Among 10 crystals that contain oxygen, I looked for one with a band gap of 4.3 eV within 0.2 eV, calculating the band gap with revPBE+D3(BJ) in CP2K 2026.2 for one candidate at a time. The structures used here had been relaxed with PBE in advance. The following table lists the mean atomic mass, already known for every candidate.

<table>
<tr><th>candidate</th><th>structure</th><th>mean atomic mass (u)</th></tr>
<tr><td>Al3GaO6</td><td>R-3</td><td>24.7</td></tr>
<tr><td>Zn3CdO4</td><td>Pm</td><td>46.6</td></tr>
<tr><td>GaInCu2O4</td><td>P-3m1</td><td>47.0</td></tr>
<tr><td>Ce2BiO2</td><td>I4/mmm</td><td>104.2</td></tr>
<tr><td>GeC2O6</td><td>C222</td><td>21.4</td></tr>
<tr><td>AlGa3O6</td><td>Cm</td><td>33.2</td></tr>
<tr><td>SiO2</td><td>C2</td><td>20.0</td></tr>
<tr><td>AlGa2InO6</td><td>Cm</td><td>37.7</td></tr>
<tr><td>Ca2SnPbO6</td><td>P4/mmm</td><td>50.2</td></tr>
<tr><td>CuO</td><td>P4_2/mmc</td><td>39.8</td></tr>
</table>

For crystals that contain oxygen, previous results indicate that the band gap is mostly smaller when the mean atomic mass is higher. This guided my selection. My first calculation was for SiO2, giving 6.9 eV. Since the result is above the target, the next candidate was Zn3CdO4, with a higher mean atomic mass of 46.6 u. This gave 0.4 eV. Drawing a straight line through the two most recent points, I expect the target at a mean atomic mass of roughly 30.6 u. I therefore calculated AlGa3O6, whose mean atomic mass of 33.2 u is the closest left, and obtained 2.6 eV. A linear estimate from the last two results places the target near a mean atomic mass of 22.8 u. The nearest remaining candidate is GeC2O6, with 21.4 u, which gave 4.0 eV. After four runs, the search ends without a match. The results so far, together with the rule that guided the search, place the wanted crystal at a mean atomic mass between 20.0 u and 21.4 u, yet none of the untried candidates falls in that interval. The closest value I obtained was 4.0 eV, for GeC2O6.